Here the goal is an elastic constant C13 of 63.96 GPa, to within 3.00 GPa, and the candidates are 12 crystals of space group P-3m1 that contain tin. Using MACE-MPA-0 in MACE, we calculate them one at a time. The table below collects the mean nearest-neighbour distance of each candidate, taken from earlier calculations.

```
candidate   mean nearest-neighbour distance (Å)
CoAuSn2                                  2.6340
MgSnPb4Te6                               3.1959
CuAuSn2                                  2.7078
In2Au2Sn                                 2.8608
PtSn3Te8                                 2.8631
Pt3SnTe8                                 2.7525
Ni3AuSn2                                 2.6245
LiZnSn2                                  2.7513
SrSi2Sn2                                 2.8201
SrAl2SnO6                                1.9357
CaGe2Sn2                                 2.8830
LiNiSn2                                  2.6480
```

Earlier results for crystals of space group P-3m1 that contain tin offer a useful guide: those with a larger mean nearest-neighbour distance mostly have a lower elastic constant C13.

MgSnPb4Te6 goes first, and its elastic constant C13 comes out at 29.85 GPa.

That is too low, so the next pick has a smaller mean nearest-neighbour distance: CaGe2Sn2, at 2.8830 Å. It gives 26.76 GPa.

So CaGe2Sn2 went the wrong way. The rule of thumb does not always hold, and the mean nearest-neighbour distance is only part of the picture. Since the value falls short, we look for a smaller mean nearest-neighbour distance and choose Ni3AuSn2, with 2.6245 Å. Its result is 93.06 GPa.

On a straight line through the last two results, the target falls at a mean nearest-neighbour distance of about 2.7380 Å. So we try LiZnSn2, the closest one left at 2.7513 Å, and get 19.95 GPa.

A straight line through the last two results puts the target at a mean nearest-neighbour distance of about 2.6750 Å. Of the crystals left, LiNiSn2 comes closest, at 2.6480 Å, and it gives 22.20 GPa.

Since the value falls short, we look for a smaller mean nearest-neighbour distance and choose CoAuSn2, with 2.6340 Å. Its result is 63.76 GPa.

That settles it: this crystal is the one we were after.